For SrRuO3 (Imma), the biaxial strain in the (001) plane is to be found at which the mean nearest-neighbour distance comes to 2.053 Å ± 0.002 Å. Each setting is calculated with PBEsol in Quantum ESPRESSO 7.5. The possible settings for a run are limited to -3, -1.5, 0, +1.5 and +3 %, so the answer has to be found among these values.

At 0 %, the starting point, the calculation gives 2.073 Å.

The value so far is too high. Since stretching a crystal usually moves its atoms apart, the next run moves to -3 %, which gives 2.053 Å.

That is within the tolerance, and no further run is needed.